Which of 14 crystals that contain aluminium had a minimum direct gap of 4.953 eV, within 0.200 eV? To find out, we calculated the minimum direct gap of one candidate at a time, using PBE in GPAW 26.7.0. For each candidate, the mean nearest-neighbour distance was available from earlier calculations, and we gathered these values into the table below.

```
candidate  structure  mean nearest-neighbour distance (Å)
RbAlF4        P4/mbm                               2.0147
K2AlAgCl6      Fm-3m                               2.6329
CsAlH4          Pnma                               1.8792
YScAl2O6       I-42m                               1.9552
ZnAl2S4       spinel                               2.3751
AlIn4AsP4         Cm                               2.5087
YAlO3           P3m1                               1.9604
AlB5N6            R3                               1.5973
AlCuS2      P6_3/mmc                               2.2260
AlGa2AsP2      I-4m2                               2.4155
AlTlO2         Fd-3m                               2.1583
AlGa5N6         P3m1                               1.9669
YAl2GaN4          Cm                               1.9582
InAlN2            Cm                               1.9723
```

We used a trend seen in earlier results for crystals that contain aluminium: those with a larger mean nearest-neighbour distance mostly had a smaller minimum direct gap. This guided which candidate we picked.

1. The search started with AlTlO2. The calculation gave 2.380 eV.
2. The last value was too low, so we looked for a smaller mean nearest-neighbour distance. With 1.8792 Å, CsAlH4 fit, and it gave 5.055 eV.

This crystal met the target of 4.953 eV within the tolerance, so we stopped.